## The shear strain ε_xz at which MoS2 (P6_3/mmc) reaches a given energy above the undeformed crystal

At which shear strain ε_xz does the energy above the undeformed crystal of MoS2 (P6_3/mmc) reach 1.9 meV/atom, within 0.1 meV/atom? Calculations with PBEsol in the unnamed code answer this. For this question the available settings are +0.33, +0.67, +1, +1.33, +1.67 and +2 %, and the answer must be drawn from among them.

A first calculation at +1 % yields 0.7 meV/atom.
The value so far is too low. Since the energy rises as the crystal is deformed further, the next setting lies on the side that corrects this, and it is +1.33 %. It gives 1.2 meV/atom.
We moved the right way, though not far enough, and so continue to +2 %, which yields 2.6 meV/atom.
The target thus lies between the results at +1.33 % and +2 %, so the next run is made at +1.67 %, between the two. It gives 1.9 meV/atom.
The result meets the target of 1.9 meV/atom within the tolerance, which ends the search after four runs.